### Determination of the pressure that gives KScSn2O6 (Amm2) a specified density

The task is to determine the pressure at which the density of KScSn2O6 (Amm2) reaches 5.24 g/cm³, within 0.03 g/cm³. This is addressed by calculations with r2SCAN in VASP. Calculations are available only at the following settings: 0, 4, 8 and 16 GPa.

An initial run is made at 8 GPa and gives 5.49 g/cm³.

The value so far is too high. Since pressure raises the density, the next run uses 0 GPa, which gives 5.22 g/cm³.

This meets the tolerance, and the search is complete after two runs.